### Finding the biaxial strain in the (0001) plane that gives Al2GaN3 (P3m1) a set mean nearest-neighbour distance

At which biaxial strain in the (0001) plane does the mean nearest-neighbour distance of Al2GaN3 (P3m1) come to 1.9004 Å, within 0.0005 Å? We find out with PET-MAD-S 1.6 in UPET 0.3.1. We can run the calculation only at -0.5, 0, +0.5 and +1 %.

We start at 0 %. The result is 1.9043 Å.

Our current result is too high. Because stretching a crystal usually moves its atoms apart, we choose -0.5 % next. That run gives 1.9005 Å. This lies within the tolerance of the target, so the search ends.